## Adjusting the pressure to obtain a chosen volume per atom for In2SeS (R3m)

This study searches for the pressure that brings the volume per atom of In2SeS (R3m) to 27.15 Å³, to within 0.30 Å³, using PBE+D3(BJ) calculations in VASP. Only the settings 0, 2, 4 and 6 GPa were available for the runs.

At 0 GPa, the first calculation gives a value of 27.76 Å³.

At this point the result is too high. It is known that pressure lowers the volume per atom. This points the search toward 2 GPa, where the value is 26.19 Å³. Both neighbouring settings, 0 GPa and 2 GPa, miss the tolerance, although the target of 27.15 Å³ lies between their results. The search therefore reports 0 GPa as the closest, with 27.76 Å³. Interpolating linearly between the two results gives an estimate of about 0.8 GPa.